Tuning the band gap of Mg4Te2SeS (P-42m) through the biaxial strain in the (001) plane

At which biaxial strain in the (001) plane does the band gap of Mg4Te2SeS (P-42m) reach 2.194 eV, within 0.007 eV? We answer this with calculations using SCAN in VASP 6.6.1. Only a fixed set of settings is available. These are -1, -0.5, 0, +0.5 and +1 %.

The first setting tried is 0 %. It yields 2.264 eV. Too high so far. A single run cannot show the direction. We therefore try +1 %, which gives 2.329 eV. The last two runs give a linear estimate of about -1.08 %. The nearest available setting is -1 %. There we get 2.193 eV. The tolerance is met. The search took three runs in total.